We want to find, among 10 crystals of two elements, one whose maximum zone-centre phonon frequency without LO shift is 179.2 cm⁻¹ to within 8.0 cm⁻¹. Each candidate is calculated in turn with PET-MAD-S 1.6 in UPET.

We start from the mean nearest-neighbour distance of each candidate, which earlier calculations provide, as shown in the following table.

```
candidate  structure  mean nearest-neighbour distance (Å)
NbN        NiAs type                                2.215
NbAg7          Im-3m                                2.836
Ta3Au          Pm-3n                                2.683
ZrHf         WC type                                3.166
TiCu            R-3m                                2.700
Ru2Pb3         P-4c2                                2.687
CsBr       CsCl type                                3.745
HgPb         WC type                                3.325
NbAs         WC type                                2.630
GaSn       NiAs type                                2.913
```

Since earlier results for crystals of two elements show that those with a larger mean nearest-neighbour distance mostly have a lower maximum zone-centre phonon frequency without LO shift, we let the mean nearest-neighbour distance guide which candidate comes next.

Starting with NbAs, the maximum zone-centre phonon frequency without LO shift is 274.6 cm⁻¹. That is too high, so a crystal with a larger mean nearest-neighbour distance is next: NbAg7, whose mean nearest-neighbour distance is 2.836 Å. It gives 181.7 cm⁻¹. With this result the search is complete, as this crystal is the one we set out to find.